In this part we want to find the pressure at which the lattice parameter a of CuAg2Sn (Pmn2_1) reaches 4.5133 Å, within 0.0100 Å. To answer this we ran calculations with PBEsol in VASP. The calculations could be done at 0, 5, 10, 15 and 20 GPa only.

We started at 0 GPa and got 4.6227 Å. Our current value is too high. From physics we expect that pressure usually shortens the lattice parameters. Following that, we chose 5 GPa, and it gave 4.5613 Å. The linear estimate from the last two runs is about 8.9 GPa. We used 10 GPa, the nearest available setting, which gives 4.5105 Å. This meets the target of 4.5133 Å within the tolerance, which ends the search.